The aim here is to find the pressure at which AlInCdO4 (R3m) has a volume per atom of 11.8 Å³, within 0.1 Å³, using PBE calculations in CP2K. No intermediate settings are available, as runs are limited to 0, 5, 10 and 15 GPa.

The search begins with a run at 0 GPa. The result is 12.8 Å³. At this point the result is too high. It is known that pressure lowers the volume per atom, so the search moves to 5 GPa, obtaining 12.4 Å³. Still short of the target, although the direction was correct. A run further on, at 10 GPa, returns 12.0 Å³. The last step went the right way but not far enough, so the next run is at 15 GPa. It gives 11.7 Å³. That is within the tolerance of the target value, and no further runs are needed.